### Dependence of the lattice parameter c of Si7Sn (Cm) on share of Si replaced by Ga

This section finds, by PBEsol calculations in VASP, the share of Si replaced by Ga at which the lattice parameter c of Si7Sn (Cm) comes within 0.007 Å of 6.841 Å. Calculations are available only at 0, 3.57, 7.14 and 14.29 %.

Run 1: 14.29 %, result 6.965 Å.

Run 1 was placed at a boundary setting and returned a value above the target. All remaining candidates lie on one side of it. The next run, at 3.57 %, returned 6.843 Å. This meets the target within the tolerance. No further runs were made.